Among 12 crystals of space group Imm2, which one reaches a formation energy of -1.874 eV/atom, within 0.060 eV/atom? We calculate the formation energy with PBEsol in SIESTA 5.4.2, candidate by candidate. The following table lists the volume per atom of the candidates. All values come from earlier calculations.

\begin{tabular}{lr}
\hline
candidate & volume per atom (Å³) \\
\hline
Zr2HfNi3Sn3 & 18.61 \\
Al2InAs2N & 19.85 \\
SrZn2Si2 & 18.73 \\
Zn2Hg2SnS5 & 23.44 \\
TiRuGe2O8 & 10.13 \\
WSnTe2S2 & 28.10 \\
CdHg4Se4S & 28.34 \\
Al2InSbAs2 & 26.78 \\
KYCuO3 & 13.17 \\
HfVP2 & 15.38 \\
Zn2CdHg2Te5 & 32.27 \\
CaZn2Si2 & 17.59 \\
\hline
\end{tabular}

Among crystals of space group Imm2, a larger volume per atom mostly goes with a higher formation energy. Earlier results show this. It guides which candidate to try next.

We start with Al2InSbAs2. The result is -0.251 eV/atom.

Too high. The next choice is TiRuGe2O8, whose volume per atom is smaller, at 10.13 Å³. Its result is -1.844 eV/atom.

That crystal meets the target of -1.874 eV/atom. The search ends after two runs.